## Matching a desired volume per atom within crystals of space group P2/m

Among 13 crystals of space group P2/m, we seek one with a volume per atom of 17.021 Å³ to within 0.300 Å³, calculating the volume per atom with PBEsol in VASP for one candidate at a time.

The table below lists the previously known mean atomic mass of each candidate.

| candidate | mean atomic mass (u) |
|---|---|
| Pb3TeSe2 | 151 |
| In2Au3Pd2Si3 | 112 |
| Nb2PNO | 49 |
| Mo2AsPO | 63 |
| NiCuSe2S2 | 57 |
| ZrHf2GeO8 | 54 |
| Ti3TaNb2C6 | 49 |
| Hf3Ti5N8 | 55 |
| Y4Sc3InN8 | 45 |
| Cu7AuO4 | 59 |
| HfGe3O8 | 44 |
| Zr3Hf2Ti3N8 | 55 |
| Al5Ni | 32 |

In the case of crystals of space group P2/m, earlier work shows that a higher mean atomic mass is largely associated with a larger volume per atom, and the search is steered accordingly.

For the first candidate, Pb3TeSe2, the calculated volume per atom is 30.109 Å³. Since the result lies above the target, the next candidate should have a lower mean atomic mass. The choice is Mo2AsPO (63 u), giving 16.892 Å³. The result agrees with 17.021 Å³ within the tolerance, so this crystal is the one sought.